**Adjustment of the lattice parameter b of Mg2ZnGe3S6 (P2/m) through the pressure**

The aim is to identify the pressure for which the lattice parameter b of Mg2ZnGe3S6 (P2/m) equals 3.626 Å to within 0.006 Å. This is addressed by calculations with VASP 6.6.1 at the PBEsol level. The settings accessible to the calculations are restricted to 0, 3, 6 and 9 GPa.

Starting at 0 GPa, the calculation yields 3.706 Å. Because pressure usually shortens the lattice parameters, and the current value is too high, the search was moved to 3 GPa. There, 3.662 Å was obtained. The straight line through the two latest values crosses the target at roughly 5.5 GPa. Accordingly, 6 GPa is chosen as the nearest available setting, and 3.624 Å is obtained. This is within the tolerance of the target, 3.626 Å, and the search was ended after three runs.